At which share of Te replaced by S does the density of WMoTe3Se (P3m1) equal 8.243 g/cm³, within 0.070 g/cm³? Calculations with r2SCAN+rVV10 in VASP 6.6.1 settle it. The search is limited to 0, 33.3, 66.7 and 100 %. Runs cannot be made at any other setting.

A first calculation at 66.7 % gives 7.474 g/cm³. Too low so far. To find the direction, the next run is at 100 %. The result is 6.722 g/cm³. The last two runs suggest, on a straight line, a setting of about 33 %. The nearest available one is 33.3 %. At 33.3 %, the value is 8.032 g/cm³. The last step closed part of the gap. Going further, to 0 %, gives 8.395 g/cm³. 0 % and 33.3 % are neighbouring settings. The target of 8.243 g/cm³ lies between their results. Neither result is within the tolerance. The closest is 0 %, at 8.395 g/cm³. A straight line between the two results reaches the target at about 14 %.